Screening crystals of two elements by maximum zone-centre phonon frequency without LO shift

This search looks for a maximum zone-centre phonon frequency without LO shift of 216.8 cm⁻¹, within 10.0 cm⁻¹, among 11 crystals of two elements. Each candidate is calculated in turn with MACE-MPA-0 in MACE. Earlier calculations give the mean nearest-neighbour distance of each candidate, as listed below.

\begin{tabular}{lrr}
\hline
candidate & structure & mean nearest-neighbour distance (Å) \\
\hline
NiRh2 & P-3m1 & 2.594 \\
V7Ir & I4/mmm & 2.571 \\
NbP & WC type & 2.518 \\
Si5Sn & Imm2 & 2.414 \\
PdRh2 & Immm & 2.717 \\
HfTa & P4/mmm & 2.941 \\
BaS2 & Immm & 2.494 \\
ScPt3 & Cu3Au type & 2.843 \\
ZrGa2 & Cmcm & 2.762 \\
Al4Rh & R-3m & 2.640 \\
PtRu7 & P-6m2 & 2.651 \\
\hline
\end{tabular}

Among crystals of two elements, those with a larger mean nearest-neighbour distance mostly have a lower maximum zone-centre phonon frequency without LO shift, according to earlier results. The search uses this trend. NbP is calculated first. The result is 259.8 cm⁻¹. The result is too high. We therefore pick a crystal with a larger mean nearest-neighbour distance: NiRh2, at 2.594 Å. It gives 248.3 cm⁻¹. A straight line through the last two results puts the target at a mean nearest-neighbour distance of about 2.802 Å. Among the remaining candidates, ZrGa2 comes nearest, at 2.762 Å. It gives 228.7 cm⁻¹. The last two results define a straight line. It meets the target at a mean nearest-neighbour distance of roughly 2.864 Å. We take ScPt3 (2.843 Å), the nearest candidate left, and obtain 212.6 cm⁻¹. This lies within the tolerance, so this crystal is the one looked for.